We search for the biaxial strain in the (001) plane at which the mean nearest-neighbour distance of CoSi2 (fluorite) equals 2.2986 Å within 0.0006 Å, using r2SCAN in GPAW 26.7.0. Runs can only be done at -3, -2, -1 and 0 %. Nothing in between is available.

The first run, at 0 %, gives 2.3085 Å. So far the result is too high. It is known that stretching a crystal usually moves its atoms apart. This points to -2 % as the next setting, and it gives 2.2987 Å. The target of 2.2986 Å is met within the tolerance, and the search finishes after two runs.